The question was at which biaxial strain in the (11-20) plane the strain normal to the plane of MgTe (wurtzite) reached 1.0 %, within 0.2 %. We answered it with PET-MAD-S 1.6 calculations in UPET. We could run the calculations at -2, -1, +1 and +2 % and at no other settings.

At +2 %, the first run gave -2.0 %. A crystal that is stretched in a plane usually gets thinner across it. The value so far was too low, so this fixed the side to search. We ran +1 % and obtained -1.0 %. A straight line through the last two runs reached the target at about -1.0 %. The nearest available setting was -1 %. It gave 1.0 %. The result was close enough to the target of 1.0 %. The search ended after three runs.